I ask which of 13 crystals that contain germanium has a maximum zone-centre phonon frequency without LO shift of 968 cm⁻¹, within 8 cm⁻¹, and calculate the maximum zone-centre phonon frequency without LO shift for one candidate at a time with rigid-ion Morse in LAMMPS.

From earlier calculations, the candidates have the mean nearest-neighbour distances shown here.

| candidate | structure | mean nearest-neighbour distance (Å) |
|---|---|---|
| Zn4SiGeO8 | I-4 | 1.747 |
| Li2ZnGeO4 | C2/m | 1.950 |
| Si2GeSnO8 | Cmm2 | 1.853 |
| ZrSi2GeO8 | C2 | 1.644 |
| BaSrGe2O6 | Fm-3m | 2.097 |
| ZrGeO4 | Pmma | 1.927 |
| Mg4SiGeO8 | P3m1 | 1.779 |
| SiGeSn2O8 | P2/m | 1.877 |
| TiNi4GeO8 | F-43m | 1.855 |
| Si2GeSnO8 | R3m | 1.642 |
| SiGeSnO6 | P2 | 1.675 |
| Zr3GeO8 | Pmmm | 2.008 |
| Si2GeSnO8 | Pm | 1.821 |

Among crystals that contain germanium, a larger mean nearest-neighbour distance has mostly gone with a lower maximum zone-centre phonon frequency without LO shift in earlier results. I let this guide which candidate to try. A first calculation, for SiGeSnO6, gives a maximum zone-centre phonon frequency without LO shift of 1049 cm⁻¹. Too high. I therefore pick Si2GeSnO8 (Pm), whose mean nearest-neighbour distance is larger at 1.821 Å, and obtain 969 cm⁻¹. With this result the crystal matches the target, and I stop.